## Screening crystals of space group Pmn2_1 for a target volume per atom

Which of these 9 crystals of space group Pmn2_1 has a volume per atom of 11.3 Å³, within 0.5 Å³? I calculated the volume per atom one candidate at a time with PBEsol in ABINIT. The candidates, with their mean atomic mass, which is known already:

| candidate | mean atomic mass (u) |
|---|---|
| LiCuBr2 | 57.57 |
| Li3SbO4 | 25.82 |
| LiCuI2 | 81.07 |
| GaAlN2 | 31.18 |
| CdTeO4 | 50.67 |
| CdSO4 | 34.74 |
| SiGeO4 | 27.45 |
| InBN2 | 38.41 |
| LiCuCl2 | 35.35 |

Among crystals of space group Pmn2_1, a higher mean atomic mass has mostly gone with a larger volume per atom in earlier results, so the search uses that as a guide.

CdTeO4 goes first and comes out at 14.7 Å³. The result is above the target, so the next candidate should have a lower mean atomic mass. LiCuCl2 has 35.35 u and comes out at 19.3 Å³. With LiCuCl2, the result moved off target despite its mean atomic mass. The search goes on. Since the value lies above the target, we move to a lower mean atomic mass and take Li3SbO4, at 25.82 u. It yields 11.4 Å³. This result fits, so this crystal is the answer and the search ends.